At which share of Pb replaced by P does the lattice parameter a of KPb2 (cubic Laves) come to 9.6330 Å, within 0.0900 Å? This is answered with PBE in Quantum ESPRESSO. The calculations cover only the settings 0, 25, 75 and 100 %.

The first run, at 25 %, gives 9.1980 Å. The result is too low, but one run cannot show which way to move. A second run at 100 % gives 7.8881 Å.

By a linear estimate from the last two runs, the target lies at about 0 %. The next run is at 0 %, the closest setting. It gives 9.6145 Å. That is within the tolerance, so no further run is needed.

Every run described so far appears in the table below, in the order in which it was done.

```
share replaced (%),a (Å)
25,9.1980
100,7.8881
0,9.6145
```